Task: among 11 crystals of space group Immm that contain fluorine, find one with a band gap of 6.724 eV, within 0.200 eV. I compute one candidate at a time, using HSE06@PBE in GPAW. Before computing the values, I relaxed the structures with PBEsol. Each candidate with its known mean atomic mass:

```
candidate  mean atomic mass (u)
ZnSn2F6                      46
Na2LiF3                      18
Ca2ZnF6                      29
CaZnCd2F8                    40
ZnCd2F6                      45
MgZn3F8                      31
Mg3ZnF8                      24
Na3ClF2                      24
MgZnCd2F8                    39
NaLi2F3                      16
Cd2HgF6                      60
```

I rely on a trend seen in earlier results for crystals of space group Immm that contain fluorine: a higher mean atomic mass usually means a smaller band gap. I start with NaLi2F3. Its band gap comes out at 9.774 eV. The result is above the target, so the next pick has a higher mean atomic mass. That is MgZnCd2F8, with 39 u, and it gives 5.741 eV. Linear estimate: the target lies near a mean atomic mass of 33 u. The closest remaining candidate is MgZn3F8 (31 u), which gives 6.614 eV. That matches 6.724 eV, so the search ends here.